Calculations with PET-OMAD-S in UPET tell us at which strain along [100] under uniaxial stress the transverse strain of Cu4SbAs (P4mm) equals -0.56 % within 0.06 %. Only the settings -2, -1, +1 and +2 % are available for a run, and the search stays within them.

At -2 %, the first calculation yields 0.67 %. At this point the value is too high. The next run uses +1 %, because a crystal that is stretched in one direction usually shrinks across it, and it gives -0.30 %. A linear estimate gives about +1.8 %. Since +2 % is the nearest available setting, we run it and get -0.58 %. This lies within the tolerance, so the search stops after three runs.